The aim here is to find the strain along [001] under uniaxial stress at which YZn (CsCl type) attains a c-axis Drude plasma energy of 4.50 eV, to within 0.02 eV. The answer comes from calculations with r2SCAN, run in the unnamed plane-wave code. Calculations are available only at the following settings: -3, -1.5, +1.5 and +3 %.

At -3 %, the starting point, the calculation returns 4.30 eV. With the extreme setting of the first run giving too low a result, every remaining candidate lay on a single side of it. Of these, -1.5 % was tried next, and the calculation returned 4.44 eV. The change was in the right sense but too small, and the search proceeds further, to +1.5 %, where the result is 4.51 eV. That is close enough to the target of 4.50 eV, so the search stops after three runs.